The task was to find the biaxial strain in the (001) plane at which the in-plane stress of SiO2 (rutile) reached 5.040 GPa, within 0.600 GPa. This was determined with MACE-MPA-0 calculations in MACE 0.3.16. No runs could be made outside the settings -1.5, -0.75, +0.75 and +1.5 %.

Run one was done at +0.75 % and gave 3.299 GPa.

The last result was too low. The next setting, +1.5 %, was chosen on the side indicated by the fact that more stretching needs more tensile stress. It gave 6.205 GPa.

Although 5.040 GPa fell between the results for +0.75 % and +1.5 %, neither was within the tolerance, and these two settings were adjacent. The closest run was +1.5 %, which gave 6.205 GPa. By linear interpolation, the target corresponded to about +1.20 %.